Which of 16 films with (100) faces that contain ruthenium has a density of states near the Fermi level of 1.36 states/eV per atom, within 0.04 states/eV per atom? We calculate the density of states near the Fermi level with r2SCAN in VASP, one candidate at a time. Earlier calculations give the mean nearest-neighbour distance of each candidate:

| candidate | crystal structure | film | mean nearest-neighbour distance (Å) |
|---|---|---|---|
| IrRuO4(100) | P-42_1m | 8.9 Å | 1.93 |
| YRu2Si2(100) | I4/mmm | 4.1 Å | 2.45 |
| RuRe3(100) | Imm2 | 5.5 Å | 2.53 |
| Al6CuRu2(100) | C2/m | 4.2 Å | 2.56 |
| Al3Ni2Ru(100) | Cmmm | 6.1 Å | 2.47 |
| NiRuMo(100) | C2/m | 9.3 Å | 2.47 |
| PtRu(100) | Pmn2_1 | 8.2 Å | 2.58 |
| GaRu3(100) | I4/mmm | 7.4 Å | 2.55 |
| Al4CuRu(100) | I422 | 8.9 Å | 2.51 |
| RuMo(100) | C2 | 14.0 Å | 2.57 |
| Al3Cu3Ru4(100) | C2/m | 14.5 Å | 2.51 |
| PdRuSiGe(100) | P2_1 | 14.4 Å | 2.47 |
| TiRuO4(100) | P-42_1m | 9.3 Å | 1.87 |
| RuB2(100) | Pmmn | 5.7 Å | 1.85 |
| RuO2(100) | rutile | 8.9 Å | 1.91 |
| IrRu3(100) | Imm2 | 6.8 Å | 2.57 |

For films with (100) faces that contain ruthenium, earlier results link a larger mean nearest-neighbour distance to a higher density of states near the Fermi level in most cases. We let this steer the search.

1. We start with TiRuO4(100), whose density of states near the Fermi level comes out at 0.59 states/eV per atom.
2. The value is too low. Next comes Al4CuRu(100), whose mean nearest-neighbour distance of 2.51 Å is larger, and it gives 0.50 states/eV per atom.
3. Against the rule of thumb, Al4CuRu(100) leaves us further from the target, which shows the limits of the mean nearest-neighbour distance as a guide. Since the value lies below the target, we move to a larger mean nearest-neighbour distance and take RuMo(100), at 2.57 Å. It yields 1.00 states/eV per atom.
4. The result falls short, so we pick PtRu(100), whose mean nearest-neighbour distance is larger at 2.58 Å. We obtain 1.37 states/eV per atom.

The result lies within the tolerance of the target, which makes this the crystal we seek.